**Required strain along [001] under uniaxial stress for a given uniaxial stress of MgZn5O6 (C222)**

This memo records a search for the strain along [001] under uniaxial stress at which MgZn5O6 (C222) reaches a uniaxial stress of 2.0 GPa, give or take 0.2 GPa. All runs use PBEsol in VASP. The settings open to me are -3, -1.5, +1.5 and +3 %. Nothing in between can be run.

A first calculation at -3 % yields -1.4 GPa. It is known that more stretching needs more tensile stress. The value I have is too low, so I stepped to -1.5 % on the appropriate side and obtained -0.8 GPa.

Since the change went the right way but fell short, the next setting is +1.5 %, further along. Result: 0.9 GPa. A straight line through the last two runs reaches the target at about +3.4 %. The nearest available setting is +3 %, which gives 1.9 GPa. That is within tolerance, so I stopped there.